We sought the biaxial strain in the (001) plane at which the maximum zone-centre phonon frequency without LO shift of CuAgS (Cmcm) reaches 331.0 cm⁻¹, within 2.0 cm⁻¹, using PBEsol calculations in VASP. Runs are available at -3, -2, -1 and 0 % and at no other settings.

The initial setting of 0 % results in 312.4 cm⁻¹. Since the first run was made at an extreme setting and the value obtained was too low, the remaining settings all lie on one side. Of these, −1 % is the next, and it gives 316.8 cm⁻¹. The last step went in the right direction but not far enough, so the next run was made further on, at −2 %. It gives 329.9 cm⁻¹. This meets the target within the tolerance, and the search is therefore complete.

The following table gives every run mentioned above, in the sequence in which the runs were carried out.

| strain (%) | max. phonon at Γ, no LO shift (cm⁻¹) |
|---|---|
| 0 | 312.4 |
| −1 | 316.8 |
| −2 | 329.9 |